We have been determining, by calculation with PBEsol in the unnamed plane-wave code, which share of In replaced by Ga gives ScInN2 (P3m1) a formation energy of −0.95 eV/atom to within 0.01 eV/atom. Our runs are restricted to 0, 33.3, 66.7 and 100 %, which means any answer must come from among these points.

The search opened with a run at 0 %, which gave −0.89 eV/atom. After the first run, made at an extreme of the range, came out too high, the direction of the search was fixed, and the following run at 66.7 % produced −1.02 eV/atom. A straight line through the last two runs reaches the target at about 31 %. The nearest available setting is 33.3 %, and the run there gave −0.95 eV/atom. That is close enough to the target of −0.95 eV/atom, and no further runs were needed.